### Determination of the thickness of a film with (001) faces yielding a specified density of states near the Fermi level for W2MoSi6 (C2/m)

Calculations with PBE in VASP 6.6.1 were used to find the thickness of a film with (001) faces at which W2MoSi6 (C2/m) attains a density of states near the Fermi level of 0.49 states/eV per atom, within 0.01 states/eV per atom. Runs are restricted to the settings 4.5, 8.9, 13.4 and 17.9 Å.

The first run, at 4.5 Å, gave 0.55 states/eV per atom.

Since the first run, at the outermost setting, gave too high a value, only one direction was left open. Accordingly, 8.9 Å was examined next, and 0.49 states/eV per atom was obtained.

The target of 0.49 states/eV per atom was thus met within the tolerance, and no further runs were made.